At what strain along [001] under uniaxial stress does the mean nearest-neighbour distance of PbSe (rock salt) reach 3.046 Å, to within 0.001 Å? Calculations with PBEsol in VASP answer the question. The choice is limited, as the calculations can be carried out only at 0, +1.2, +2.4 and +3.6 %.

We begin at 0 %, which yields 3.052 Å. The search began at an extreme setting, and the result came out too high. That leaves settings on one side only. Trying +1.2 % next gives 3.049 Å. A straight line through the last two runs reaches the target at about +2.4 %. The nearest available setting is +2.4 %, which gives 3.046 Å. That is within the tolerance, so the search stops here.

The full sequence of calculations, as described above, is set out in the table below.

```
strain (%)  mean nearest-neighbour distance (Å)
0                                         3.052
1.2                                       3.049
2.4                                       3.046
```